We seek the biaxial strain in the (110) plane that brings the mean nearest-neighbour distance of Ba2HfTiO6 (P4/mmm) to 2.166 Å, within 0.002 Å, using r2SCAN calculations in VASP. The admissible settings are -3, -2, -1 and 0 %, and no others.

Run 1 (0 %): 2.177 Å. The value is too high. Given that stretching a crystal usually moves its atoms apart, the appropriate next setting is −2 %. The run with −2 % gives 2.156 Å. By a straight line through the last two points, the target lies at about −1.0 %. Next run at −1 %, the nearest possible setting, gives 2.167 Å. The target is 2.166 Å, and this result is within the tolerance. Total: three runs.